So for Sr2HfSnO6 (C2/m), we're looking for the biaxial strain in the (001) plane where the density comes out at 6.68 g/cm³, within 0.01 g/cm³. The runs are PBE, done in ABINIT. We can't pick any setting we like. We can run at -1, 0, +1 and +2 %, and only there.

Let's begin at 0 %. We get 6.85 g/cm³. Our value is too high. Because stretching a crystal usually lowers its density, the next step is +1 %. It gives 6.77 g/cm³. The straight line through the last two results reaches the target near +2.1 %. So next is +2 %, the closest we have. That gives 6.68 g/cm³. That is inside the tolerance. We end the search after three runs.